Goal: among 13 point defects in crystals that contain germanium, a crystal with a defect formation energy of 0.8 eV (within 0.1 eV). Each candidate was run singly with PET-MAD-S 1.6 in UPET.

Earlier calculations had given the outward shift of the neighbours for every candidate. These values are listed below.

```
candidate,crystal structure,defect,mean outward shift of neighbours (Å)
Nb2Mo2Si5Ge3,Amm2,"Ge vacancy (site 3 of 3), cell of 35 atoms",-0.026
Si2GeSnC2,Cm,"C vacancy (next to 3 Si and 1 Sn), cell of 35 atoms",-0.083
SiGe3,Imm2,"Ge vacancy (next to 2 Ge and 2 Si), cell of 31 atoms",-0.156
SiGe6Sn3,R3m,"Sn vacancy (site 3 of 3), cell of 29 atoms",-0.451
Si3Ge3N8,Cc,"Si-on-Ge antisite (site 1 of 3), cell of 28 atoms",-0.077
Si3Ge2Sn3C4,Cm,"Ge-on-Sn antisite (next to 4 C), cell of 36 atoms",-0.049
Ir4SiGe3,R3,"Ge-on-Si antisite, cell of 32 atoms",0.029
Si4GeSn3,P-43m,"Ge vacancy, cell of 31 atoms",-0.676
Ge4Te3S,Cm,"Ge-on-S antisite, cell of 32 atoms",-0.105
Si9Ge,R3m,"Si vacancy (site 5 of 9), cell of 29 atoms",-0.215
W2Si3Ge,Cmmm,"W vacancy (next to 10 Si), cell of 23 atoms",-0.034
TiSiGeC,P3m1,"C vacancy, cell of 35 atoms",0.017
Ge3SnTe2Se2,Pm,"Te-on-Se antisite (3-fold site), cell of 32 atoms",0.096
```

Among point defects in crystals that contain germanium, a larger outward shift of the neighbours had mostly gone with a lower defect formation energy in earlier results. The search was steered by this.

A first calculation on the C vacancy in TiSiGeC gave a defect formation energy of 0.3 eV. Since the value was too low, the next candidate needed a smaller outward shift of the neighbours. The Ge-on-Sn antisite in Si3Ge2Sn3C4, at −0.049 Å, was run and gave 0.8 eV. Its result lay within the tolerance, so this was the crystal looked for. The search ended after two runs.